In this search, the setting that changes is the thickness of a film with (001) faces, and the goal is a minimum direct gap of 5.166 eV for KF (rock salt), within 0.008 eV. All runs use PBEsol in Quantum ESPRESSO 7.5. It helps to keep in mind that the calculations cover just 5.3, 10.6, 16 and 21.3 Å, and nothing beyond these settings.

We begin at 21.3 Å, which gives 5.323 eV. The first run already used a setting at one end of the available range, and its result came out too high. That leaves only settings on one side to try, so the next run uses 10.6 Å. It gives 5.288 eV. Still short of the target, we push on to 5.3 Å. The run there yields 5.168 eV. The value now falls within the accepted range around the target, so the search is complete after three runs.